This report covers a search for the share of Te replaced by Se that gives Bi2Sb2Te3S3 (Cm) a density of 6.71 g/cm³ within 0.01 g/cm³, based on LDA calculations in CP2K. Calculations are restricted to the settings 0, 33.3, 66.7 and 100 %.

The first run, at 33.3 %, gives 6.81 g/cm³. Since the value is too high and one run does not show the trend, the next run is at 0 %. Result: 6.84 g/cm³. The value moved away from the target, so 66.7 %, on the opposite side, is run next. Result: 6.71 g/cm³. This agrees with the target within tolerance, which ends the search.